Target for this search: a minimum direct gap of 0.647 eV, within 0.100 eV, among 12 crystals of four elements. Candidates are calculated in turn with LDA in GPAW. All structures come from an earlier relaxation with PBE. The table gives the known mean atomic mass of every candidate.

| candidate | structure | mean atomic mass (u) |
|---|---|---|
| Zr2SnPbO6 | Pmm2 | 60.44 |
| AlGa2TlP4 | Pm | 61.84 |
| Sc2AlGaO6 | R3 | 28.26 |
| In2AsPO8 | C2 | 38.63 |
| MgCd2Te2Se | P3m1 | 97.22 |
| CaZrAl2O6 | R32 | 28.13 |
| ZnGa4CdO8 | F-43m | 41.76 |
| CsRbSn2I6 | P4/mmm | 121.72 |
| Li8GePbO8 | Amm2 | 25.74 |
| Sr2ZrPbO6 | Pmm2 | 56.97 |
| Sr2HfSnO6 | Fm-3m | 56.84 |
| Pb4Te2SeS | C2/m | 149.38 |

Guiding the choice is a rule from earlier results for crystals of four elements: as mean atomic mass rises, minimum direct gap mostly falls.

The first candidate is CsRbSn2I6, with a minimum direct gap of 0.446 eV. The value lies below the target. A candidate with a lower mean atomic mass is needed. MgCd2Te2Se, at 97.22 u, gives 0.580 eV. Being within the tolerance, this crystal concludes the search.